Finding a target Young's modulus among crystals of space group Pmmm

This search covers 11 crystals of space group Pmmm. The target is a Young's modulus of 114.5 GPa, within 10.0 GPa. We run PET-OMat-S in UPET for one candidate at a time.

Earlier calculations give the volume per atom of each candidate. The table lists them.

\begin{tabular}{lr}
\hline
candidate & volume per atom (Å³) \\
\hline
NiIr2RuSi8 & 14.99 \\
Cs2SnPbI3Cl3 & 44.30 \\
Co3Ag & 12.73 \\
Sc4AlInFe2 & 18.05 \\
Ta2Al3Ru3 & 15.17 \\
ScAlB4 & 9.16 \\
TaCoNiRu & 13.11 \\
Fe2CoAg & 13.27 \\
Al4NiCu3 & 12.85 \\
TaCoIrRu & 14.04 \\
HfTi2TaO8 & 11.62 \\
\hline
\end{tabular}

Earlier results for crystals of space group Pmmm show a pattern. Those with a larger volume per atom mostly have a lower Young's modulus. This guides our choice.

1. The search begins with HfTi2TaO8, which gives 246.8 GPa.
2. Too high. We move to a larger volume per atom and choose Sc4AlInFe2, whose volume per atom is 18.05 Å³. The result is 119.4 GPa.

So this crystal is the one we wanted. We stop.